# Screening crystals that contain zirconium for a target minimum direct gap

The question is which of 12 crystals that contain zirconium has a minimum direct gap of 3.69 eV, to within 0.10 eV. The minimum direct gap is calculated for one candidate at a time with r2SCAN in VASP.

Values of formation energy already calculated for the candidates:

```
candidate            formation energy (eV/atom)
ZrHfS4 (R-3m)                             −1.49
CaZrHfPbO6 (F-43m)                        −3.14
ZrHfO4 (Cmmm)                             −3.81
Ba2ZrTiO6 (P4mm)                          −3.51
BaZrHfPbO6 (Pmmm)                         −3.24
ZrSn3S8 (R-3m)                            −0.77
Zr3HfSe8 (P-4m2)                          −1.27
Zr2NbAlO8 (I-4)                           −3.44
ZrHf2TiO8 (Cmmm)                          −3.70
ZrSi4C5 (R3m)                             −0.21
Zr2HfTiO8 (Amm2)                          −3.64
BaSrZrHfO6 (P4/mmm)                       −3.68
```

For crystals that contain zirconium, earlier data show a smaller minimum direct gap mostly accompanying a higher formation energy. That trend informs which candidate comes next. First up is BaSrZrHfO6, which gives 4.17 eV. Above target, hence a candidate with a higher formation energy: BaZrHfPbO6, with −3.24 eV/atom, giving 4.12 eV. Too high. Moving to a higher formation energy, we try CaZrHfPbO6 (−3.14 eV/atom), which gives 3.71 eV. That is the one. Three runs in all.